### Searching among crystals of space group P-43m for a crystal with a chosen mean nearest-neighbour distance

Which of 12 crystals of space group P-43m has a mean nearest-neighbour distance of 2.060 Å, to within 0.040 Å? The mean nearest-neighbour distance is calculated for one candidate after another with SevenNet-l3i5+D3(BJ) in SevenNet.

The table gives the known mean atomic mass of every candidate.

| candidate | mean atomic mass (u) |
|---|---|
| Mg3CdO4 | 31.17 |
| GaIn3N4 | 58.78 |
| Ag4SO | 79.92 |
| ZnPb3Te4 | 149.67 |
| GaAl3N4 | 25.84 |
| Zn3PbTe4 | 114.22 |
| CdHg3Te4 | 153.07 |
| Mg3BeTe4 | 74.04 |
| MgBe3Te4 | 70.22 |
| Al3InN4 | 31.47 |
| La4ZnAs4O | 93.67 |
| MgCd3O4 | 53.19 |

Among crystals of space group P-43m, a higher mean atomic mass has mostly gone with a larger mean nearest-neighbour distance in earlier results, and the choice here follows this.

Starting with Ag4SO, the calculation gives 2.127 Å. Since the result is too high, MgBe3Te4 is chosen next for its lower mean atomic mass of 70.22 u, and it gives 2.484 Å. Against the rule of thumb, MgBe3Te4 lands further from the target, which shows that mean atomic mass alone does not decide. The search continues. Since the result is too high, Mg3CdO4 is chosen next for its lower mean atomic mass of 31.17 u, and it gives 2.018 Å. Next, Al3InN4 is chosen, since its mean atomic mass of 31.47 u lies nearest to the 34.69 u given by a straight line through the last two results. It gives 1.935 Å. Contrary to the rule of thumb, the value for Al3InN4 lies further off, so mean atomic mass does not settle everything. The search goes on from here. Since the result is too low, MgCd3O4 is chosen next for its higher mean atomic mass of 53.19 u, and it gives 2.076 Å. That matches 2.060 Å closely enough, so the search stops after five runs.